The question here is which biaxial strain in its plane gives TiSnS4 (single layer) a mean nearest-neighbour distance of 2.475 Å, within 0.001 Å. It is answered by a series of PET-OMat-S calculations in UPET 0.3.1. Calculations are available only at the settings -2, -1, 0, +1 and +2 %.

The first run, at 0 %, gives 2.482 Å.

It is established that stretching a crystal usually moves its atoms apart. Since the value so far is too high, the search moved to -2 %, where the calculation gave 2.468 Å.

A straight line through the last two runs reaches the target at about -1.0 %. The nearest available setting is -1 %, which gives 2.475 Å.

Since this value is within the tolerance of the target value, no further runs are needed.